## The minimum direct gap of RuO4 (C2/c) as a function of pressure, with a search for a target value

For RuO4 (C2/c), I want the pressure that puts the minimum direct gap at 2.15 eV, within 0.01 eV. The runs use rev-vdW-DF2 in VASP 6.6.1. My calculations cover 0, 2, 4 and 6 GPa and nothing else.

At 0 GPa, the first result is 2.39 eV. At the extreme setting used first, the computed value is too high. The remaining settings lie on a single side, and 4 GPa is taken next. It gives 2.22 eV. A linear estimate from the last two runs puts the target near 5.6 GPa, so I run at 6 GPa, the closest available setting. It gives 2.15 eV. With this, the search is done. The result is within the tolerance, and it took three runs.